This search concerns MgAl2C2 (P-3m1). We want its minimum direct gap to come to 2.793 eV, within 0.010 eV, by choosing the biaxial strain in the (11-20) plane. Each setting is calculated with PBEsol in Quantum ESPRESSO 7.5. The runs are limited to -2.4, -1.6, -0.8 and 0 %.

The first run is at 0 %. It gives 2.938 eV.

The first run sits at one end of the available settings. Its value is too high. Settings on one side remain to be tried. Next comes -1.6 %, with a result of 2.799 eV. The tolerance is met. The search took two runs in total.